Search of crystals that contain aluminium for a set value of bulk modulus

A bulk modulus of 146.5 GPa, to within 3.0 GPa, is sought among 13 crystals that contain aluminium. Each candidate in turn is calculated with PBE in the unnamed code.

Previous calculations give the formation energy for each of the candidates. These values are set out in the table that follows.

| candidate | structure | formation energy (eV/atom) |
|---|---|---|
| LuAl2GaO6 | R3 | −2.7319 |
| Al2SnPbO6 | P4/mmm | −1.8070 |
| Sc3Al2N5 | Immm | −1.5366 |
| Ba2TaAlO6 | P4/mmm | −2.9453 |
| Y2Al8Co | P4/mmm | −0.4556 |
| Al8CoCuRu2 | P4/mmm | −0.3984 |
| ScAlBi2O6 | R3 | −2.0551 |
| LaAlO3 | cubic perovskite | −3.2673 |
| YSc2AlN4 | R3m | −1.5489 |
| AlInCdO4 | R3m | −1.8494 |
| Al2CoPt | P4/mmm | −0.7585 |
| NbAl5 | P6_322 | −0.2113 |
| ScAlGa2In2N6 | Cm | −0.5461 |

Earlier results for crystals that contain aluminium show that those with a higher formation energy mostly have a lower bulk modulus. This trend, which holds for crystals that contain aluminium, guides the choice of candidates. Beginning with Al2CoPt, the result is 178.7 GPa. The value is too high. A crystal with a higher formation energy is taken next, NbAl5 (−0.2113 eV/atom), and gives 105.2 GPa. On a straight line through the two latest results, the target corresponds to a formation energy of about −0.5188 eV/atom. Among the remaining candidates ScAlGa2In2N6 is nearest, with −0.5461 eV/atom. Its value is 148.7 GPa. This is the crystal sought, as its value is close enough to 146.5 GPa.